The question here was which of the 10 crystals of space group I4/mmm reaches a volume per atom of 13.7 Å³ to within 0.5 Å³. I used PBE in VASP and calculated the candidates one after the other. Before calculating anything, I listed the known mean atomic mass of every candidate.

<table>
<tr><th>candidate</th><th>mean atomic mass (u)</th></tr>
<tr><td>Ga3Cl</td><td>61.15</td></tr>
<tr><td>V</td><td>50.94</td></tr>
<tr><td>Na2ReP2</td><td>58.83</td></tr>
<tr><td>CdOs2</td><td>164.29</td></tr>
<tr><td>TaAu2Mo2</td><td>153.36</td></tr>
<tr><td>BaCd3Se4</td><td>98.81</td></tr>
<tr><td>Li2H</td><td>4.96</td></tr>
<tr><td>SnO3</td><td>41.68</td></tr>
<tr><td>ScAl3</td><td>31.48</td></tr>
<tr><td>TiIn4</td><td>101.43</td></tr>
</table>

Since earlier results for crystals of space group I4/mmm show that a higher mean atomic mass mostly means a larger volume per atom, I used the mean atomic mass to decide where to look next.

My first calculation was for ScAl3, with a result of 17.9 Å³.

Because the result was too high, I looked for a lower mean atomic mass and chose Li2H at 4.96 u. I got 14.1 Å³.

This crystal matches the target of 13.7 Å³ within the tolerance, which ended my search.